At which biaxial strain in the (001) plane does the strain normal to the plane of GaN (zinc blende) come to 1.706 %, within 0.400 %? I answered this with CHGNet 0.3.0 calculations in the chgnet package. The settings are limited to -2.4, -1.2, +1.2 and +2.4 %, so any run has to use one of them.

At -2.4 %, the first run gave 3.543 %. The current value is too high. A crystal that is stretched in a plane usually gets thinner across it, so I chose +1.2 % as the next setting. It gave -1.798 %.

Drawing a straight line through the last two results, I expected the target near -1.2 %. The closest setting I could use was -1.2 %, which gave 1.811 %. Since this lies within the tolerance, no further runs were needed. The search took three runs in total.